Selecting among crystals that contain cobalt by orbital moment of the most magnetic element

The aim is to find, among 11 crystals that contain cobalt, one whose orbital moment of the most magnetic element equals 0.0203 μB within 0.0010 μB. Candidates are calculated one at a time with PBEsol, using the unnamed plane-wave code. Values of maximum atomic spin moment for all candidates, known from earlier calculations, are collected in the table below.

<table>
<tr><th>candidate</th><th>max. spin moment of an atom (μB)</th></tr>
<tr><td>MnCoRhGe (F-43m)</td><td>3.34</td></tr>
<tr><td>CoPt7 (Fm-3m)</td><td>2.11</td></tr>
<tr><td>MnCoGe (P6_3/mmc)</td><td>2.49</td></tr>
<tr><td>CoPt2 (I4/mmm)</td><td>1.99</td></tr>
<tr><td>CoNiPt4 (P4/mmm)</td><td>2.00</td></tr>
<tr><td>Mn4Co3Pd (P4/mmm)</td><td>3.38</td></tr>
<tr><td>Mn4FeCo3 (P4/mmm)</td><td>2.69</td></tr>
<tr><td>CaCoNiSn2 (I-4m2)</td><td>0.80</td></tr>
<tr><td>Mn4Co3Ni (P4/mmm)</td><td>3.13</td></tr>
<tr><td>Mn4Co3Pt (P4/mmm)</td><td>3.29</td></tr>
<tr><td>ZnFe2Co4Si (P4/mmm)</td><td>2.78</td></tr>
</table>

The choice of candidates follows a trend from earlier results for crystals that contain cobalt: a larger maximum atomic spin moment mostly comes with a lower orbital moment of the most magnetic element.

ZnFe2Co4Si is calculated first and gives an orbital moment of the most magnetic element of 0.0481 μB. Being above the target, the result calls for a larger maximum atomic spin moment. The next candidate, Mn4Co3Pd at 3.38 μB, gives 0.0126 μB. From the last two results, a linear estimate suggests a maximum atomic spin moment of about 3.25 μB. Among the remaining crystals, Mn4Co3Pt (3.29 μB) is closest, and its value is 0.0196 μB. This matches the target of 0.0203 μB, so the search ends with this crystal.